A search was made for the biaxial strain in the (010) plane at which the density of WMo3Te8 (Imm2) equals 8.13 g/cm³ to within 0.02 g/cm³, using rev-vdW-DF2 as implemented in VASP. Only the settings -1, 0, +1 and +2 % can be examined, as the runs are restricted to these values.

Starting at -1 %, the calculation gives 8.26 g/cm³.

It is known that stretching a crystal usually lowers its density. As the result so far was too high, the search continued with +1 %, yielding 8.02 g/cm³.

From the last two runs, a linear estimate puts the target at roughly +0.1 %. The closest setting that can be used is 0 %, where the value is 8.14 g/cm³.

That result falls within the tolerance, which brought the search to an end.